For Ge3N4 (P6_3/m), the minimum direct gap depends on biaxial strain in the (0001) plane. The aim is a value of 1.89 eV, within 0.02 eV. The calculations are done with PBEsol in VASP. The settings at which a calculation may be performed are restricted to -0.5, 0, +0.5 and +1 %.

The first run is at 0 %. It gives 2.11 eV. Too high so far. One point cannot show the trend. The next run is at +0.5 %, and it gives 2.00 eV. A linear estimate puts the target near +1.00 %. The nearest setting available is +1 %. There the result is 1.88 eV. The target is met within the tolerance. That ends the search after three runs.

Below is a summary of all runs. They follow the order in which they were carried out.

| strain (%) | minimum direct gap (eV) |
|---|---|
| 0 | 2.11 |
| 0.5 | 2.00 |
| 1 | 1.88 |